Calculations with rev-vdW-DF2 in VASP are carried out at several settings of strain along [001] under uniaxial stress in order to determine where the volume per atom of SiSn (Pmma) reaches 27.063 Å³, within 0.020 Å³. Calculations are available only at the following settings: -3, -2, -1 and 0 %.

At 0 %, the starting point, the calculation returns 27.293 Å³. At this stage the result is too high. It is known that stretching a crystal usually gives it more volume. The search therefore moves to -1 %, where the calculated value is 27.185 Å³. The straight line through the two latest results crosses the target at about -2.1 %. Accordingly, the next run is made at -2 %, the closest available setting. It gives 27.075 Å³. This value agrees with the target of 27.063 Å³ within the tolerance, so no further run is required.

The runs described above are listed below in the order in which they were performed.

| strain (%) | volume per atom (Å³) |
|---|---|
| 0 | 27.293 |
| -1 | 27.185 |
| -2 | 27.075 |